Sought: a crystal among 8 crystals of space group P3m1 that contain arsenic whose maximum zone-centre phonon frequency without LO shift is 376 cm⁻¹, within 6 cm⁻¹. The maximum zone-centre phonon frequency without LO shift is obtained with r2SCAN in the unnamed plane-wave code, for one candidate at a time. Listed below, for each candidate, is the bulk modulus as obtained in earlier calculations.

\begin{tabular}{lr}
\hline
candidate & bulk modulus (GPa) \\
\hline
Ga4SbAs2P & 67.9 \\
In3AsPN & 73.8 \\
Al6Sb3As2P & 65.3 \\
Ga6Sb3As2P & 61.2 \\
AlB2Sb2As & 89.9 \\
Al3AsP2 & 85.4 \\
In6Sb3As2P & 50.4 \\
Al4SbAs2P & 71.9 \\
\hline
\end{tabular}

Earlier results for crystals of space group P3m1 that contain arsenic show that those with a higher bulk modulus mostly have a higher maximum zone-centre phonon frequency without LO shift. This was used to guide the choice of candidates.

The search begins with In3AsPN, which gives 498 cm⁻¹.

With the result too high, Al6Sb3As2P is taken next, as its bulk modulus of 65.3 GPa is lower. It gives 431 cm⁻¹.

The straight line through the two latest results indicates a bulk modulus of about 58.3 GPa. Among those left, Ga6Sb3As2P, at 61.2 GPa, is nearest. It yields 349 cm⁻¹.

For the bulk modulus, the data obtained so far and the rule guiding the search place the wanted crystal between 61.2 GPa and 65.3 GPa. No untried candidate is found in this range, and the search is therefore closed without a match. Across three runs, the result nearest to 376 cm⁻¹ was recorded for Ga6Sb3As2P, at 349 cm⁻¹.